My aim was to find the biaxial strain in the (110) plane for which the minimum direct gap of NaI (rock salt) comes to 5.610 eV with an accuracy of 0.009 eV. I did this with G0W0@LDA in ABINIT. For the geometry of each crystal I used structures relaxed earlier with PBEsol. The settings available to me were 0, +0.8, +1.6 and +2.4 %, and no others.

For a starting point I chose 0 %. This gave 5.671 eV. I began with the extreme setting, but the value it gave was too high. All remaining settings lay on one side of it. With +1.6 % I obtained 5.551 eV.

From a linear estimate based on the last two runs, the target should be at about +0.81 %. I ran the closest available setting, +0.8 %, and got 5.614 eV. Because this result is within the tolerance of the target, I did not need any further runs.